Using rigid-ion Morse in LAMMPS 22 Jul 2025, we determine the pressure at which MgCu2SiO4 (P-3m1) attains a lattice parameter c of 11.3947 Å, to within 0.0040 Å. We compute this quantity only at 0, 2, 4 and 6 GPa.

At 0 GPa, the calculation yields 11.4270 Å.

With the current value too high, we turn to 4 GPa, because pressure usually shortens the lattice parameters. This run yields 11.3664 Å.

The straight line through the two most recent points crosses the target at roughly 2.1 GPa. Running at 2 GPa, as close as the settings allow, gives 11.3950 Å.

This run satisfies the tolerance and completes the search.